**Matching a wanted formation energy within crystals that contain lithium**

The goal is a crystal with a formation energy of -0.9046 eV/atom. A deviation of up to 0.0900 eV/atom is accepted. There are 10 crystals that contain lithium to choose from. We calculate them one by one with PBEsol in Quantum ESPRESSO.

The table below gives the volume per atom of every candidate. These values come from earlier calculations.

```
candidate  structure  volume per atom (Å³)
Li2TaVO6         R-3                 9.770
Na2LiF4       spinel                13.051
LiCrF3         P2_13                11.052
LiTiS2         P-3m1                15.242
KLi3I4         Pm-3m                31.179
Li2CuAgS2      P-6m2                15.531
Li2TaVO6          R3                 9.899
NaLiSi2         Imm2                25.293
Li3InN2     I4_1/amd                11.437
Li2ZnSnS4      I-42m                20.739
```

The choice follows a trend seen in earlier results for crystals that contain lithium. Those with a larger volume per atom mostly have a higher formation energy.

1. The search begins with LiTiS2, which gives a formation energy of -1.5319 eV/atom.
2. The value falls short of the target. A larger volume per atom is called for. Li2ZnSnS4 has 20.739 Å³ and gives -0.9066 eV/atom.

The crystal matches the target within the tolerance. The search ends.